The search covers 12 films that contain mercury. The goal is a band gap of 1.875 eV within 0.080 eV, calculated for each candidate in turn with PBEsol in VASP 6.6.1.

We start from known values. The next table gives the mean nearest-neighbour distance of each candidate from earlier work.

\begin{tabular}{lrrr}
\hline
candidate & crystal structure & film & mean nearest-neighbour distance (Å) \\
\hline
RbHg2(100) & Imma & 5.3 Å & 3.2080 \\
K4HgP2(11-20) & R-3m & 5.6 Å & 2.8298 \\
ZnHgSe2(11-20) & P3m1 & 4.1 Å & 2.4211 \\
In10Au2Hg3(100) & – & 9 Å, Au at the surface & 2.9482 \\
LiHg3(0001) & – & 7 Å, Hg at the surface & 3.0381 \\
Zn2CdHg3Te6(010) & Cm & 6.7 Å & 2.6601 \\
ZnHgS2(11-20) & R3m & 4.0 Å & 2.3047 \\
HgCdTe2(11-20) & P3m1 & 4.6 Å & 2.7324 \\
Hg5TeSe2S2(100) & Imm2 & 8.7 Å & 2.5674 \\
Cd4HgTe5(11-20) & R3m & 6.9 Å & 2.7712 \\
Mg2AuHg(0001) & – & 8 Å, Hg at the surface & 2.7384 \\
Rb3AuHg2S3(100) & – & 10 Å, Hg at the surface & 2.7880 \\
\hline
\end{tabular}

For films that contain mercury, previous calculations show that mean nearest-neighbour distance and band gap mostly move in opposite directions. A larger mean nearest-neighbour distance thus points to a smaller band gap, and we choose accordingly.

1. For Cd4HgTe5(11-20), the first candidate, you obtain 1.297 eV.
2. To raise the value, you take Hg5TeSe2S2(100), with a smaller mean nearest-neighbour distance (2.5674 Å), and obtain 0.417 eV.
3. The result for Hg5TeSe2S2(100) moves away from the target, against the rule of thumb, so the mean nearest-neighbour distance is not all that counts. The search continues. Since the value falls short of the target, ZnHgS2(11-20) comes next, with a smaller mean nearest-neighbour distance of 2.3047 Å. It gives 1.878 eV.

That matches the target of 1.875 eV, and the search ends after three runs.